**Finding the strain along [010] under uniaxial stress that gives Si2PbC3 (Imm2) the wanted maximum zone-centre phonon frequency without LO shift**

The goal is a maximum zone-centre phonon frequency without LO shift of 831 cm⁻¹ for Si2PbC3 (Imm2), within 2 cm⁻¹. We change the strain along [010] under uniaxial stress and calculate the maximum zone-centre phonon frequency without LO shift with PET-MAD-S 1.6+D3(BJ), using UPET. Pick the setting from this list: 0, +0.8, +1.6 and +2.4 %. Other values cannot be run.

The search starts at 0 %, with a result of 864 cm⁻¹. Our first run took an end setting. The value came out too high. So we can only move in one direction. We try +1.6 % and get 832 cm⁻¹. We are close enough to 831 cm⁻¹ now, so we stop. In total we made two runs.